Among 10 crystals of space group Cmcm that contain chlorine, which one has a minimum direct gap of 0.661 eV, to within 0.050 eV? Each candidate is calculated in turn with rev-vdW-DF2, using VASP 6.6.1.

Earlier calculations have already provided the mean nearest-neighbour distance for all the candidates, which are listed here.

| candidate | mean nearest-neighbour distance (Å) |
|---|---|
| AgBiCl2O | 2.48 |
| CuBiTeCl2 | 2.74 |
| AgBiSeCl2 | 2.73 |
| AgBiSCl2 | 2.65 |
| CuBiSCl2 | 2.56 |
| AgBiTeCl2 | 2.85 |
| NaCl | 2.76 |
| TlCl | 3.00 |
| AgCl | 2.73 |
| InCl | 2.87 |

For crystals of space group Cmcm that contain chlorine, previous calculations suggest that the mean nearest-neighbour distance and the minimum direct gap tend to rise together. We choose the next candidate on that basis.

First, CuBiTeCl2 is calculated, giving a minimum direct gap of 1.250 eV. The value lies above the target, and the next choice is therefore AgBiSeCl2, with a smaller mean nearest-neighbour distance of 2.73 Å. Its result is 1.093 eV. This is too high, so the next candidate should have a smaller mean nearest-neighbour distance: AgBiSCl2, with 2.65 Å. It gives 1.055 eV. Since the value is too high, we try CuBiSCl2, whose mean nearest-neighbour distance is smaller at 2.56 Å. The result is 0.654 eV. This crystal meets the requirement, so no further candidates need to be checked.